My target is a lattice parameter c of 7.253 Å for MgCdTe2 (P3m1), with a tolerance of 0.020 Å. I vary the pressure and calculate each setting with PBEsol in VASP 6.6.1. Runs are possible only at 0, 2, 4 and 8 GPa, so the answer has to come from these settings.

I started at 0 GPa, which gives 7.463 Å.

The value so far was too high. Since pressure usually shortens the lattice parameters, I moved to 4 GPa, on the side this points to, and obtained 7.256 Å.

With that, the target of 7.253 Å is met within the tolerance, after two runs in total.